Search among 11 crystals of space group C2 for a density of 4.081 g/cm³, within 0.100 g/cm³. Each candidate is calculated separately with MACE-MPA-0, using MACE.

The following table lists the mean atomic mass of the candidates, which is known beforehand.

```
candidate       mean atomic mass (u)
Ti2GeO6                           29
BaSrAg4O4                         72
TiSi2GeO8                         25
LaScSi2O7                         32
SiC3O8                            16
GaAuGeTe2Se2                     107
Al2GaIn3Sb4As2                    92
Si3Ge2O10                         26
ZrSi2GeO8                         29
Zn2Cu4GeSnSe8                     76
LaY3Ta2Nb2O16                     50
```

For crystals of space group C2, earlier results indicate that the density is mostly higher where the mean atomic mass is higher. The choice of candidates follows this trend.

Zn2Cu4GeSnSe8 is calculated first and gives 5.382 g/cm³. To lower the result, LaY3Ta2Nb2O16 is taken next, with a lower mean atomic mass of 50 u. It gives 6.387 g/cm³. Contrary to the rule of thumb, LaY3Ta2Nb2O16 lies further from the target. Hence the mean atomic mass does not decide alone, and the search goes on. Since the value exceeds the target, we move to a lower mean atomic mass and take SiC3O8, whose mean atomic mass is 16 u. The result is 2.908 g/cm³. Fitting a straight line to the last two results gives a mean atomic mass of roughly 27 u. Of those left, Si3Ge2O10 (26 u) is nearest, and its value is 1.950 g/cm³. For Si3Ge2O10, the value moved away from the target. This shows that the mean atomic mass is not the only factor. We continue. Since the value is below the target, we move to a higher mean atomic mass and take LaScSi2O7, whose mean atomic mass is 32 u. The result is 4.068 g/cm³. This crystal meets the target 4.081 g/cm³ within the tolerance, so it is the one sought. The search ends after five runs.